**On the Debye temperature of crystals of two elements and the choice of a crystal with a set value**

Among 10 crystals of two elements, a crystal with a Debye temperature of 443 K, within 20 K, was sought by calculating the Debye temperature of one candidate after another with PBEsol in the unnamed plane-wave code.

The table below lists the candidates together with their mean nearest-neighbour distance, taken from earlier calculations.

| candidate | mean nearest-neighbour distance (Å) |
|---|---|
| OsSi (CsCl type) | 2.54 |
| VN (WC type) | 2.04 |
| IrRu5 (R32) | 2.64 |
| SnN3 (R-3m) | 1.67 |
| RuSn2 (I4/mcm) | 2.78 |
| TaB2 (P6_3/mmc) | 1.95 |
| Co7Ni2 (P-31m) | 2.44 |
| AgSb2 (P2_1/c) | 2.72 |
| MgAl (R-3m) | 2.99 |
| Nb2Mo3 (C2/m) | 2.73 |

Among crystals of two elements, a larger mean nearest-neighbour distance has in earlier results mostly gone with a lower Debye temperature, which served as a guide in choosing the next candidate. The first candidate is AgSb2, whose Debye temperature comes out as 175 K. The value being too low, the search turns to Co7Ni2, which has a smaller mean nearest-neighbour distance (2.44 Å). Its calculated value is 542 K. From the last two results, a linear estimate points to a mean nearest-neighbour distance of about 2.52 Å. Among the crystals not yet calculated, OsSi lies nearest, at 2.54 Å, and gives 449 K. Its result meets the target of 443 K within the tolerance, which identifies it as the crystal sought.